Here we search for the biaxial strain in the (10-10) plane at which the density of AlB5N6 (P3m1) equals 3.51 g/cm³ to within 0.01 g/cm³, using r2SCAN in VASP 6.6.1. The workflow supports runs at -3.6, -2.4, -1.2 and 0 % and at no other settings.

We start at 0 %, which gives 3.44 g/cm³. The value so far is too low. Since stretching a crystal usually lowers its density, the next setting to try is −2.4 %, which gave 3.59 g/cm³. Following a straight line through the last two runs, the target falls at about −1.1 %. So the next run is at −1.2 %, the nearest available setting, giving 3.51 g/cm³. That is within the tolerance, so the search stops here.